# Crystals of space group P31m that contain nitrogen with a chosen band gap

We search 12 crystals of space group P31m that contain nitrogen for a band gap of 0.840 eV, within 0.200 eV. The calculations use LDA in VASP 6.6.1. One candidate is done at a time.

We start from known values. Earlier calculations give the following volume per atom for the candidates:

```json
[
  {"candidate": "HfWN", "volume per atom (Å³)": 13.0},
  {"candidate": "Al5GaN6", "volume per atom (Å³)": 10.4},
  {"candidate": "ScIn5N6", "volume per atom (Å³)": 14.9},
  {"candidate": "HfWCN", "volume per atom (Å³)": 10.8},
  {"candidate": "AlB5N6", "volume per atom (Å³)": 6.4},
  {"candidate": "Sc3Al3Ga5BN12", "volume per atom (Å³)": 11.0},
  {"candidate": "B6As2PN3", "volume per atom (Å³)": 9.2},
  {"candidate": "In5BN6", "volume per atom (Å³)": 13.0},
  {"candidate": "Sc3Al3In5BN12", "volume per atom (Å³)": 12.6},
  {"candidate": "Ga6AsP2N3", "volume per atom (Å³)": 15.5},
  {"candidate": "Al2GaIn3N6", "volume per atom (Å³)": 12.8},
  {"candidate": "Al5BN6", "volume per atom (Å³)": 9.4}
]
```

Among crystals of space group P31m that contain nitrogen, earlier results link the two properties. When the volume per atom is larger, the band gap is mostly smaller. The choice follows this. Start with In5BN6. Result: 0.241 eV. The value falls short. The choice moves to a smaller volume per atom: Sc3Al3In5BN12, at 12.6 Å³. It gives 1.061 eV. Too high. Next comes a crystal with a larger volume per atom, Al2GaIn3N6 (12.8 Å³). Result: 0.900 eV. The tolerance is met, so this is the crystal we wanted.